## Determination of the share of P replaced by Sb that yields a prescribed mean nearest-neighbour distance in InP (zinc blende)

Calculations with LDA in VASP are used to find the share of P replaced by Sb for which InP (zinc blende) attains a mean nearest-neighbour distance of 2.747 Å, to within 0.030 Å. The settings considered here are restricted to 0, 25, 50, 75 and 100 %.

The search is begun at 0 %, where 2.526 Å is found. The first calculation used the setting at one end of the range and gave a value below the target. The search was accordingly restricted to the remaining side, where 25 % yielded 2.576 Å. Since the target was approached but not reached, the setting is moved further, to 50 %, resulting in 2.620 Å.

The change was in the correct direction but insufficient. A run further on, at 100 %, yields 2.798 Å. From a straight line through the two most recent results, the target is expected at about 86 %. The run is made at 75 %, the nearest available setting, and gives 2.660 Å. The target of 2.747 Å lies between the results for the neighbouring settings 75 % and 100 %, but neither result falls within the tolerance. The closest is 100 %, with 2.798 Å. Linear interpolation between the two results places the target at about 91 %.